A search for a given band gap among films with (100) faces

In this exercise, the band gap of 10 films with (100) faces is calculated one at a time with PBEsol in VASP until one comes within 0.090 eV of 2.097 eV. The table below lists the mean nearest-neighbour distance of every candidate, taken from earlier calculations.

| candidate | crystal structure | film | mean nearest-neighbour distance (Å) |
|---|---|---|---|
| In2O3(100) | Pbcn | 12.0 Å | 2.12 |
| MnP(100) | Pnma | 10.3 Å | 2.25 |
| MgAs2O6(100) | P4_2/mnm | 6.7 Å | 1.80 |
| Pd2TeSe3(100) | P2_1 | 6.3 Å | 2.52 |
| NbWSi2Ge2(100) | – | 8 Å, Ge at the surface | 2.61 |
| Ga2In3SbAs4(100) | Imm2 | 4.2 Å | 2.51 |
| IrRe3(100) | I4/mmm | 3.9 Å | 2.51 |
| Ga3Sb2P(100) | Imm2 | 4.2 Å | 2.41 |
| Al4InSb4P(100) | I-4 | 19.2 Å | 2.56 |
| BaSrHfTiO6(100) | I-4 | 5.7 Å | 2.01 |

Among films with (100) faces, earlier results show that a larger mean nearest-neighbour distance mostly goes with a smaller band gap. We use this to choose the next candidate.

As a first candidate, NbWSi2Ge2(100) gives 0.000 eV.

Too low. A smaller mean nearest-neighbour distance is needed, so In2O3(100) (2.12 Å) is next, giving 0.965 eV.

Since the result is too low, we pick a crystal with a smaller mean nearest-neighbour distance, namely MgAs2O6(100) (1.80 Å), and get 2.143 eV.

That is within the tolerance, so this crystal is the answer, found after three runs.